Question: for which pressure is the lattice parameter c of LuNbO4 (P-4m2) equal to 5.2569 Å, within 0.0100 Å? I settle it with calculations at the PBE level in VASP 6.6.1. Runs are only possible at 0, 5, 15 and 20 GPa.

I start at 0 GPa, which gives 5.3418 Å. 15 GPa is the next setting I try, because the value is too high and pressure usually shortens the lattice parameters. It yields 5.1441 Å. I draw a straight line through the last two results. It meets the target near 6.4 GPa, so I run at 5 GPa, the closest setting, and get 5.2633 Å. That is close enough to the target of 5.2569 Å, and I stop.